I search for the strain along [001] under uniaxial stress at which the volume per atom of SrSi6N8 (Imm2) comes to 11.664 Å³, accepting a deviation of 0.020 Å³. Each run is a PBEsol calculation in VASP. Only the following settings can be computed: -4.5, -3, -1.5 and 0 %.

The first run, at 0 %, gives 11.770 Å³.

With the value too high, I use the fact that stretching a crystal usually gives it more volume and pick −3 % next. This gives 11.553 Å³.

A linear estimate from the last two runs puts the target at about −1.5 %. I use the nearest setting, −1.5 %, and obtain 11.659 Å³.

That is close enough to the target of 11.664 Å³, and I stop.